Among 11 crystals of four elements, we look for one with a mean nearest-neighbour distance of 2.07 Å, within 0.03 Å. The mean nearest-neighbour distance is calculated with PET-OMAD-S in UPET for one candidate after another. Each candidate's mean atomic mass is already available. The table below collects these values.

```
candidate            mean atomic mass (u)
Ni2Ir2SiGe3 (Pm)                       93
Al3GaAs2N2 (R3m)                       41
AlGa2SbAs2 (Cm)                        73
Ba2ZrPbO6 (Fm-3m)                      67
YSc2InO6 (R3)                          39
Si5Ge2SnC4 (P3m1)                      38
Zr8TeSe3N8 (Imm2)                      60
WTeSe3O3 (Cmm2)                        75
Cd4Sn2Te3Se3 (P3m1)                   109
AlGaInN3 (P3m1)                        42
In3Au2PdSn6 (Cm)                      130
```

We let earlier results for crystals of four elements guide the choice. In those, a higher mean atomic mass mostly came with a larger mean nearest-neighbour distance.

Starting with WTeSe3O3, we obtain 2.12 Å. This is too high, so we turn to a crystal with a lower mean atomic mass: Ba2ZrPbO6, whose mean atomic mass is 67 u. It gives 2.26 Å. The result for Ba2ZrPbO6 moved away from the target, against the rule of thumb, so the mean atomic mass is not all that counts. We continue the search. Since we are above the target, we choose a crystal with a lower mean atomic mass. Al3GaAs2N2, at 41 u, gives 2.07 Å. This value is within the tolerance, so this crystal is the one we wanted.